The aim is to find which of 11 crystals that contain cadmium has a band gap of 2.6 eV, within 0.1 eV. The band gap is calculated for one candidate at a time with PBEsol in Quantum ESPRESSO. The formation energy of each candidate, known from earlier calculations, is listed in the following table.

```
candidate   structure  formation energy (eV/atom)
BaCdAsF        P4/nmm                     -1.8693
Cd2HgS3          Imm2                     -0.4761
MgCdO2          P-4m2                     -1.8147
Be4CdSe2S3        R3m                     -0.8133
Zn5CdTe2S4         Cm                     -0.6073
ScCd2AsO6      P4/mmm                     -1.4555
MgZnCd2O4          Pm                     -1.5254
MgTiCdSnO6         R3                     -2.2221
MgZn2CdTe4         Pm                     -0.4718
CdHg5Te6         P31m                     -0.1539
Ba2CdB6O12        R-3                     -2.5576
```

Among crystals that contain cadmium, earlier calculations indicate that those with a higher formation energy generally have a smaller band gap, and the selection was made on this basis.

Cd2HgS3 is calculated first and gives 0.4 eV.

The result lies below the target, so MgCdO2, whose formation energy is lower at -1.8147 eV/atom, is calculated next. It yields 1.0 eV.

The value falls short of the target. The next candidate therefore has a lower formation energy: Ba2CdB6O12, at -2.5576 eV/atom, which gives 4.4 eV.

A linear estimate from the last two results places the target near a formation energy of -2.1643 eV/atom. The closest remaining candidate is MgTiCdSnO6 (-2.2221 eV/atom), which gives 2.6 eV.

Its value lies within the tolerance, and it is thus the crystal sought.